**CuPd2Sn (P4/mmm): choosing the pressure to reach a given lattice parameter c**

This section determines the pressure at which CuPd2Sn (P4/mmm) has a lattice parameter c of 3.8029 Å, to within 0.0020 Å, using SevenNet-l3i5 calculations in SevenNet. Only a fixed set of settings could be run, namely 0, 2, 4 and 6 GPa.

At 0 GPa, the first calculation yielded 3.8164 Å.

It is known that pressure usually shortens the lattice parameters. Because the current value was too high, this pointed to 2 GPa as the next setting, and the run there gave 3.8025 Å.

The result meets the target of 3.8029 Å within the tolerance, which ended the search after two runs.

Between the runs, the value of 3.8029 Å would be met exactly at roughly 1.94 GPa.